Calculations with SevenNet-l3i5 in SevenNet, performed for one candidate at a time, were used to find which of 12 crystals that contain iron has a Debye temperature of 342.9 K, within 10.0 K. Below, the candidates are listed together with their volume per atom, taken from earlier calculations.

```
candidate,structure,volume per atom (Å³)
FeCoB2,Amm2,7.87
FeCoNi3Pd3,P-4m2,12.84
TiFe2BiO6,R3,12.19
Fe2BiP,P-6m2,16.06
Fe2SiGe3,I4mm,14.00
FeGe2,P4/mmm,14.65
GdY2Fe9,R3m,15.42
FeRu,C2/m,12.26
Fe3NiB4,Imm2,8.02
Fe2Ni5,C2/m,10.98
FeCo4Ni3,P-6m2,10.88
MnFeNi3Pt3,P4mm,13.21
```

Earlier results for crystals that contain iron show that those with a larger volume per atom mostly have a lower Debye temperature, and this trend guided the choice of candidates.

The first candidate, FeGe2, gives a Debye temperature of 240.3 K.

Next, FeRu was chosen for its smaller volume per atom of 12.26 Å³, since the previous value was too low. It yields 442.5 K.

From the last two results, a straight line meets the target at a volume per atom of roughly 13.44 Å³. Among those left, MnFeNi3Pt3 is nearest with 13.21 Å³, and its result is 322.5 K.

Assuming a linear relation between the last two points, the target corresponds to a volume per atom of roughly 13.05 Å³. Among the candidates left, FeCoNi3Pd3 is closest at 12.84 Å³, and it yields 343.0 K.

With this result within the tolerance, the crystal meets the target of 342.9 K, and no further candidates were examined.